The question is at which pressure the band gap of Bi2S2O (P4/nmm) reaches 0.79 eV, within 0.01 eV. Calculations with rev-vdW-DF2 in Quantum ESPRESSO 7.5 answer it. Only the settings 0, 2, 4 and 8 GPa are available for runs.

At 2 GPa the result is 0.83 eV. The target is lower. With one run only, the way to go is unclear. The next run is at 4 GPa. It gives 0.78 eV. This lies within the tolerance, and the search ends. By interpolation, the value of 0.79 eV lies at about 3.60 GPa.